The objective was a lattice parameter a of 4.127 Å (tolerance 0.001 Å) for GaInAsP (P3m1), adjusted through the share of Ga replaced by Al. Runs were done in UPET 0.3.1 with PET-OMat-S. The available runs covered 0, 33.3, 66.7 and 100 %, and nothing in between or beyond.

The search started at 66.7 %, which gave 4.119 Å. The first value was below the target. A probe at 33.3 % was made next and yielded 4.122 Å. The result moved toward the target without reaching it. The search continued to 0 %, which gave 4.127 Å. The run at 0 % gave 4.127 Å, which met the target of 4.127 Å. In total, three runs were needed.